Target: an effective electron mass of 0.528 mₑ for Sc3InN4 (C2/m), within 0.004 mₑ. Setting varied: biaxial strain in the (001) plane. Method: PBE in VASP. Values are available at 0, +0.75, +1.5 and +2.25 %. Other settings have no entries.

We start at 0 %. This gives 0.480 mₑ.

The first run used a setting at one end of the range. Its result was too low. Only settings on one side are left. The next run uses +1.5 % and gives 0.530 mₑ. This is within the tolerance. The search ends here.